Calculations in the unnamed plane-wave code with LDA are used here. They should find the share of As replaced by P at which PdAs2 (C2/c) reaches a lattice parameter b of 6.0639 Å, within 0.0200 Å. We may pick from 0, 25, 50, 75 and 100 %. No other setting can be run.

Run one is at 75 %. It yields 5.8983 Å. Too low, then. With one run, the direction is not yet clear. We try 100 % next and get 5.8136 Å. By a straight line through the last two points, the target lies at about 26 %. The run at 25 %, the nearest setting, gives 6.0691 Å. This is within the tolerance. The search ends.

The table below lists every run described above, in the order in which it was made.

```
share replaced (%)   b (Å)
75                  5.8983
100                 5.8136
25                  6.0691
```